Finding the biaxial strain in the (001) plane that gives Ba2TiSnO6 (P4/mmm) a chosen density

We want the density of Ba2TiSnO6 (P4/mmm) to come to 6.486 g/cm³, within 0.010 g/cm³, and ask which biaxial strain in the (001) plane achieves this. The answer comes from rigid-ion Morse calculations in LAMMPS. The choice is restricted to 0, +1, +2 and +3 %, since these are the only settings at which a run can be made.

At 0 %, the starting point, the result is 6.637 g/cm³. So far the value is too high. Physics gives a clear hint here: stretching a crystal usually lowers its density. Following that hint, we move to +1 % and obtain 6.563 g/cm³.

A straight line through the last two runs reaches the target at about +2.0 %. The nearest setting available is +2 %, which gives 6.488 g/cm³. This result lies within the tolerance, which completes the search.

To keep track of the procedure, the table below shows every run in turn, from the first to the last.

\begin{tabular}{lr}
\hline
strain (\%) & density (g/cm³) \\
\hline
0 & 6.637 \\
1 & 6.563 \\
2 & 6.488 \\
\hline
\end{tabular}